This section determines the strain along [0001] under uniaxial stress at which Ce2HfO6 (P-3m1) attains a mean nearest-neighbour distance of 2.2231 Å, within 0.0007 Å, using PBEsol calculations carried out in GPAW 26.7.0. Calculations are available at -3, -2, -1 and 0 % and at no other settings.

The first run, at 0 %, gives 2.2376 Å. It is known that stretching a crystal usually moves its atoms apart. Given a value that is too high, the search turns to -2 %, where the result is 2.2293 Å. A straight line through the last two runs reaches the target at about -3.5 %. The nearest available setting is -3 %, which gives 2.2233 Å. That is close enough to the target of 2.2231 Å, so no further run is needed.